We want the volume per atom at which P (diamond) has a pressure of 6.0 GPa. A deviation of up to 0.5 GPa is acceptable. The calculations use BLYP in the unnamed plane-wave code. Runs are possible only at the settings 20.53, 23.329, 24.263 and 26.129 Å³.

We begin at 26.129 Å³. The result is -4.0 GPa. Physics helps here: a smaller volume means a higher pressure. The current value is too low. So we move to 23.329 Å³. Its result is -0.1 GPa. A straight line through the last two runs reaches the target at about 18.95 Å³. The nearest available setting is 20.53 Å³. It gives 5.8 GPa. The value matches the target within the tolerance. The search is complete after three runs.